## Search of crystals of space group Pc that contain nitrogen for a wanted shear modulus

A crystal with a shear modulus of 113.79 GPa, within 3.00 GPa, was sought among 9 crystals of space group Pc that contain nitrogen. The shear modulus was calculated for one candidate after another with MACE-MPA-0 in MACE 0.3.16.

Earlier calculations have already provided the formation energy of every candidate. These values are listed here:

| candidate | formation energy (eV/atom) |
|---|---|
| TaNbN2 | −0.99 |
| GaInAsN | −0.03 |
| Li2GeSnN2O2 | −1.12 |
| Mg2GeSnN4 | −0.51 |
| Cd2SiSnN4 | −0.17 |
| AlGa2InAs2N2 | −0.30 |
| Zn2SiGeN4 | −0.54 |
| Mg2SiGeN4 | −0.94 |
| Ta2Nb4C3N3 | −0.62 |

The candidates were chosen with the help of earlier results for crystals of space group Pc that contain nitrogen, in which a higher formation energy mostly goes together with a lower shear modulus. The search was started with Cd2SiSnN4, which gave 54.01 GPa. Too low, so the search moved to a lower formation energy, choosing Zn2SiGeN4 at −0.54 eV/atom. It gave 100.83 GPa. A straight line through the last two results puts the target at a formation energy of about −0.64 eV/atom. Of the candidates left, Ta2Nb4C3N3 comes nearest (−0.62 eV/atom), and it gave 111.80 GPa. The tolerance is met, so this is the crystal that was being looked for.